This page records a search among 15 crystals that contain titanium for a degree of spin polarisation near the Fermi level of 20.46 % (tolerance 4.00 %). Calculations were done one by one with SCAN in VASP. Before these calculations, the structures had been relaxed with PBE. For each candidate the mean atomic mass is already known and given here.

```
candidate,structure,mean atomic mass (u)
TiCr3N4,Pm-3m,32
TiAl2Co,R-3m,40
Ca2TiCrO6,P4/mmm,28
Hf2TiVN4,P2/m,64
TiCoGe2,P4/mmm,63
Ti2BiSbO6,Cm,52
ZrTiCoSi2,I-4m2,51
TiCo2Ag,P-6m2,68
TiTaAg2,P4/mmm,111
TiCo4W,F-43m,78
TiPdPt2,P4mm,136
HfTiTaO6,Imm2,56
LaTiAl2O6,P-3m1,34
Ba2TiTaO6,P4/mmm,60
TiCrC2,P4/mmm,31
```

In earlier results for crystals that contain titanium, the degree of spin polarisation near the Fermi level is mostly lower when the mean atomic mass is higher. This trend guides the choice. For Ca2TiCrO6, the first one I calculated, the degree of spin polarisation near the Fermi level is 99.99 %. Since the result is above the target, I picked TiCo4W, with a higher mean atomic mass of 78 u. Its result is 9.47 %. By a straight line through the two latest results, the target lies near a mean atomic mass of 72 u. So next is TiCo2Ag, at 68 u: 20.91 %. This is the crystal I was looking for, so the search ends here.